Question: which of 11 films that contain silicon has an electron affinity of 3.80 eV, within 0.10 eV? The electron affinity is calculated with PBE in Quantum ESPRESSO 7.5, one candidate at a time.

Earlier calculations give the band gap of each candidate:

| candidate | crystal structure | film | band gap (eV) |
|---|---|---|---|
| SiGe2(100) | I-4m2 | 8.0 Å, H-capped | 1.23 |
| Si7Ge(010) | Cmm2 | 19.0 Å, H-capped | 0.45 |
| Y2Si2O7(110) | – | 11 Å, O at the surface | 4.23 |
| SnSiO4(100) | I-4 | 5.3 Å | 2.45 |
| Si3Sn(11-20) | P3m1 | 4.1 Å, H-capped | 2.64 |
| SiGe3(10-10) | P6_3mc | 13.9 Å, H-capped | 0.63 |
| Mg2SiSnN4(100) | I-4 | 4.7 Å | 0.73 |
| SiGeO4(100) | Cmmm | 15.3 Å | 2.54 |
| CdSiSbN(11-20) | P3m1 | 7.8 Å | 0.97 |
| SiGe5(100) | I-4m2 | 4.0 Å, H-capped | 1.81 |
| LiSi2N3(110) | Cmc2_1 | 4.6 Å | 3.22 |

Since earlier results for films that contain silicon mostly pair a larger band gap with a smaller electron affinity, the search is guided by the band gap. The first candidate is Si3Sn(11-20). Its electron affinity comes out as 2.86 eV. To raise the result, the next crystal has a smaller band gap: SiGe5(100), 1.81 eV, giving 3.16 eV. The value falls short of the target, so the choice moves to a smaller band gap. CdSiSbN(11-20) (0.97 eV) gives 3.83 eV. This crystal meets the target 3.80 eV, and the search ends.